## Adjusting biaxial strain in the (0001) plane to reach a target volume per atom in InSb (wurtzite)

We want the biaxial strain in the (0001) plane at which InSb (wurtzite) has a volume per atom of 35.5 Å³, to within 0.1 Å³. The runs below use PET-OMAD-S in UPET 0.3.1. Keep in mind that the calculations are available at -2, -1, 0, +1 and +2 % and at no other settings.

A first calculation at -1 % returns 34.1 Å³. The current value is too low, and stretching a crystal usually gives it more volume. This points to +1 % as the next setting. The run gives 35.1 Å³.

The last two runs suggest, by a straight line, a setting of about +1.8 %. At +2 %, the closest available, the result is 35.5 Å³. Done after three runs: the setting +2 % gives 35.5 Å³, within tolerance.